For BaI2 (P-62m), we seek the share of I replaced by Se at which the gap between filled and empty levels equals 0.49 eV within 0.07 eV, using PBE calculations in GPAW. For reference, the available settings are 0, 5.56, 8.33 and 16.67 %, and no others.

Starting at 8.33 %, the calculation gives 0.62 eV.

That lies too high. To see how the value responds, a second run follows at 16.67 %, giving 0.45 eV.

This falls within the tolerance, so the search is complete.